Which pressure brings the lattice parameter a of CaHfAl2O6 (R32) to 5.1590 Å, give or take 0.0040 Å? The answer comes from MACE-MPA-0 calculations in MACE 0.3.16. The data set covers 0, 3, 6, 9 and 12 GPa and no intermediate settings.

The search opens with a run at 0 GPa, which gives 5.2441 Å.

So far the result is too high, and pressure usually shortens the lattice parameters. This points to 6 GPa as the next setting. It gives 5.1995 Å.

The last two runs, joined by a straight line, point to about 11.4 GPa. The nearest setting available is 12 GPa, and it gives 5.1604 Å.

This is within the tolerance, so the search ends here.